Which of 13 crystals of space group Immm that contain oxygen has an effective hole mass of 1.87 mₑ, within 0.02 mₑ? Candidates are calculated one after another with PBE, run in CP2K.

The candidates and their minimum direct gap, taken from earlier calculations:

| candidate | minimum direct gap (eV) |
|---|---|
| Zr3GeO8 | 1.97 |
| HfSi2SnO8 | 2.17 |
| Sc2TaNbO8 | 2.20 |
| TiSi2SnO8 | 1.77 |
| NaO | 2.15 |
| Zr2HfTiO8 | 2.49 |
| Zr3HfO8 | 3.61 |
| HfTiGe2O8 | 1.33 |
| Y2TaNbO8 | 2.27 |
| HfSn3O8 | 1.41 |
| Si2SnCO8 | 2.40 |
| TaNbAl2O8 | 1.58 |
| ZrGe2O6 | 0.88 |

Previous results for crystals of space group Immm that contain oxygen indicate that a larger minimum direct gap mostly comes with a larger effective hole mass. Candidates were chosen with this in mind.

Sc2TaNbO8 is calculated first. Its effective hole mass comes out as 2.11 mₑ. Since the last value exceeds the target, a candidate with a smaller minimum direct gap is chosen. TiSi2SnO8 (1.77 eV) gives 1.84 mₑ. The last two results, joined by a straight line, point to a minimum direct gap of about 1.82 eV. Nearest among those left is Zr3GeO8 (1.97 eV), which gives 1.88 mₑ. This crystal is the one sought, and the search ends.